Search among crystals that contain zinc for a target band gap

The question was which of 15 crystals that contain zinc has a band gap of 3.586 eV, within 0.100 eV. We calculated the band gap for one candidate at a time with rVV10 in VASP. Structure relaxation had been done in advance, with PBEsol. For each candidate, the mean atomic mass was known beforehand:

```
candidate           mean atomic mass (u)
K2ZnCl2F2 (I4/mmm)                 36.07
V4Zn5 (I4/mmm)                     58.96
ZnCdHg4Se6 (Cm)                   121.16
Zn3Hg2S5 (R3m)                     75.76
MgZnSe2 (P6_3mc)                   61.91
ZnGeSn2O6 (R3)                     47.14
ZnCdC2O6 (R-3)                     29.78
ZnCO3 (R-3c)                       25.08
ZnCuSn2O6 (R3)                     46.23
MgZnSn2O6 (R3)                     42.31
LiZnFe2As2 (Pmma)                  55.64
ZnCdHg4Te6 (Cm)                   145.48
Zn2SnO4 (spinel)                   44.78
ZnCdHg4S6 (Cm)                     97.71
ZnCdSn2O6 (R3)                     51.12
```

For crystals that contain zinc, earlier results indicated that the band gap is mostly smaller where the mean atomic mass is higher. The choice was guided by this. For Zn2SnO4, the first candidate, the result was 0.443 eV. The value was below the target. We moved to a lower mean atomic mass and took ZnCO3 (25.08 u), which gave 3.615 eV. So this was the crystal in question, found after two runs.